To find a crystal with a band gap of 2.71 eV, within 0.08 eV, among 12 crystals of space group I-42m, the candidates are calculated successively with LDA in GPAW 26.7.0. The geometries were not optimised in this step, having previously been relaxed with r2SCAN. Known values of the mean atomic mass for all candidates are collected in the table below.

| candidate | mean atomic mass (u) |
|---|---|
| GaAgHg2Se4 | 111.83 |
| BeAg2PbS4 | 70.02 |
| BeAg2SnS4 | 58.96 |
| Li3PS4 | 22.50 |
| ZrZnCu2Se4 | 74.95 |
| Zn2AgBO4 | 39.18 |
| Ga2InCuTe4 | 103.53 |
| In4AsPN2 | 74.15 |
| FeCu2SnSe4 | 77.19 |
| ZnAu2SiS4 | 76.96 |
| BeAg2GeS4 | 53.20 |
| KMg2InS4 | 41.35 |

In earlier results for crystals of space group I-42m, the mean atomic mass and the band gap mostly move in opposite directions, those with a higher mean atomic mass having a smaller band gap. This serves as a guide to the choice.

The first candidate is GaAgHg2Se4, for which the band gap comes out as 0.00 eV.

Being too low, this value points to a crystal with a lower mean atomic mass. KMg2InS4, with 41.35 u, is calculated next and gives 2.07 eV.

Since the value falls short of the target, the next candidate should have a lower mean atomic mass. The choice falls on Li3PS4 (22.50 u), which gives 2.71 eV.

With this value, the crystal meets the target of 2.71 eV and the search is complete after three runs.